The aim is to find, among 8 films with (11-20) faces, one with an electron affinity of 3.8 eV, within 0.1 eV. Candidates are calculated one by one with optB86b-vdW in VASP. The structures used here come from an earlier relaxation with r2SCAN.

Earlier calculations give the band gap of each candidate:

```
candidate        crystal structure             film  band gap (eV)
Cd2SeS(11-20)                 P3m1            8.4 Å            1.6
Pb3Se2S(11-20)               P-3m1            4.3 Å            1.5
ZnHgS2(11-20)                  R3m            7.9 Å            1.4
CsLuS2(11-20)                 R-3m            7.9 Å            2.3
AlGa2As3(11-20)               P3m1           10.0 Å            0.8
SiGeSn(11-20)                 P3m1  4.2 Å, H-capped            1.8
GaAlN2(11-20)                  R3m            9.4 Å            2.0
Ge3Sn(11-20)                   R3m  8.3 Å, H-capped            0.7
```

In earlier results for films with (11-20) faces, the electron affinity is mostly smaller when the band gap is larger. This is used to choose the next candidate.

The first candidate is CsLuS2(11-20), with a calculated electron affinity of 2.1 eV.

To bring the value up, ZnHgS2(11-20) is taken next, with a smaller band gap of 1.4 eV. It gives 4.7 eV.

Linear estimate: band gap about 1.7 eV. Nearest remaining candidate: Cd2SeS(11-20), at 1.6 eV. Result: 4.4 eV.

Joining the last two results by a straight line, the target corresponds to a band gap near 2.0 eV. Next is GaAlN2(11-20), at 2.0 eV, giving 3.8 eV.

This is the crystal sought, and the search ends.